**Biaxial strain in the (0001) plane as a route to a target band gap in MgZnCd2O4 (P3m1)**

This search looks for the biaxial strain in the (0001) plane at which the band gap of MgZnCd2O4 (P3m1) equals 1.40 eV, to within 0.01 eV. All runs are done with HSEsol in VASP. The structures come from an earlier relaxation with PBEsol. Only -4.5, -3, -1.5 and 0 % are possible as settings for the runs.

Starting at -4.5 %, the calculation gives 1.14 eV. The first result, from a setting at the edge of the range, falls short of the target. What is left lies on one side of that setting. The run with -3 % follows, and its result is 1.24 eV. Drawing a straight line through the last two results puts the target near -0.6 %. The next run is at 0 %, the nearest setting available, and gives 1.40 eV. That lies within the tolerance around the target of 1.40 eV. The search stops here.